## Identifying, among films with (001) faces, a crystal with the required ionisation energy

Among 12 films with (001) faces, we seek one whose ionisation energy is 4.81 eV within 0.10 eV, calculating candidates one by one with LDA in CP2K 2026.2. The calculations start from structures that had been relaxed with PBEsol.

The band gap of every candidate is already known from previous calculations. The values are as follows.

```
candidate     crystal structure             film  band gap (eV)
SiGeO4(001)                P2_1           21.1 Å           2.54
Sc2AlN3(001)               Immm            9.2 Å           0.80
YCrO3(001)                 Pnma           10.4 Å           0.35
Ge(001)                P4_32_12  8.8 Å, H-capped           1.39
K2MnF4(001)              I4/mmm           13.1 Å           1.03
Rb2CaH4(001)             I4/mmm           21.9 Å           2.76
Na3AsS4(001)              I-43m           10.5 Å           1.62
PbGeO3(001)                C2/m            6.7 Å           1.76
CaMgO4(001)              P2_1/c            7.7 Å           2.92
SiGeN2O(001)               P2_1           19.2 Å           2.83
Sc2SnO5(001)               Cmcm            5.2 Å           2.85
Mg2ZnO3(001)             I4/mmm           12.7 Å           2.06
```

Earlier results for films with (001) faces show that those with a larger band gap mostly have a higher ionisation energy, and this guides the choice of candidate.

For SiGeO4(001), the first crystal calculated, the ionisation energy is 8.19 eV.

This is too high, so a crystal with a smaller band gap is taken next: YCrO3(001), whose band gap is 0.35 eV. It gives 4.21 eV.

A straight line through the last two results puts the target at a band gap of about 0.68 eV. Of the remaining candidates, Sc2AlN3(001) comes nearest (0.80 eV), and it gives 3.63 eV.

With Sc2AlN3(001), the value has moved in the wrong direction, so factors other than the band gap must play a part. The search goes on. As the result falls short of the target, the next candidate should have a larger band gap. Ge(001), with 1.39 eV, yields 4.78 eV.

This crystal therefore meets the requirement, and the search is complete.